Starting from 14 crystals that contain aluminium, candidates were calculated one by one with PBE in the unnamed plane-wave code to find one with a longitudinal speed of sound of 4.60 km/s, within 0.10 km/s.

The table below gives the known mean atomic mass of each candidate.

```
candidate           mean atomic mass (u)
ZrAl3 (I4/mmm)                      43.0
LuAl3O6 (R3)                        35.2
AlIn2N3 (Cm)                        49.8
GaAlP2 (R3m)                        39.7
CaAlGa3O7 (P1)                      32.4
SrHfAl2O6 (P4/mmm)                  41.6
AlInCu2O4 (P-3m1)                   41.6
AlGa2InAs4 (Cm)                     72.6
GaAlSb2 (Cm)                        85.1
LaAl3O6 (R3)                        31.6
Y2ScAlO6 (P-6m2)                    34.6
Al2In4As5P (P1)                     76.6
ScAlIn2N4 (Cm)                      44.7
Ba2TaAlO6 (Fm-3m)                   57.9
```

Among crystals that contain aluminium, a higher mean atomic mass mostly went with a lower longitudinal speed of sound in earlier results, and the search made use of this.

The search started from CaAlGa3O7, which gave 6.28 km/s. Since the value was too high, Ba2TaAlO6 was calculated next, as its mean atomic mass of 57.9 u was higher. The result was 6.19 km/s. The result was above the target, and the next candidate was chosen with a higher mean atomic mass. This was GaAlSb2 (85.1 u), which gave 4.25 km/s. From the last two results, a straight line pointed to a mean atomic mass of about 80.2 u. The remaining crystal closest to this was Al2In4As5P, with 76.6 u. Its result was 4.53 km/s. This crystal met the target of 4.60 km/s and was therefore the one sought.